A target density among crystals that contain gold

Which of 12 crystals that contain gold has a density of 6.02 g/cm³, within 0.40 g/cm³? We calculate the density for one candidate at a time with PBE in VASP. As a guide, here is the known mean atomic mass of every candidate.

```
candidate           mean atomic mass (u)
CuAu (P6/mmm)                      130.3
AuRu (CsCl type)                   149.0
AuSb (zinc blende)                 159.4
Au2Mo (I4/mmm)                     163.3
NaAu (P6/mmm)                      110.0
Sc3AuB (P6_3/mmc)                   68.5
AuW (CsCl type)                    190.4
TaAu3P (P4mm)                      160.6
AuSbSe3 (P4mm)                     111.1
Be3Au2 (P-3m1)                      84.2
K5Au (P6/mmm)                       65.4
Au3SbS3 (P-3m1)                    115.5
```

Among crystals that contain gold, those with a higher mean atomic mass mostly have a higher density, according to earlier results. The search follows this. The first calculation, for Au2Mo, gives a density of 15.83 g/cm³. Since the value is too high, the next candidate has a lower mean atomic mass. That is Be3Au2, with 84.2 u. Its result is 9.99 g/cm³. The value is too high. Next comes K5Au, whose mean atomic mass is lower, at 65.4 u. It gives 1.57 g/cm³. Assuming a straight line through the last two results, the target lies at a mean atomic mass of about 75.3 u. We pick Sc3AuB, whose mean atomic mass of 68.5 u is closest, and get 6.12 g/cm³. The target was 6.02 g/cm³, and this crystal meets it. We stop after four runs.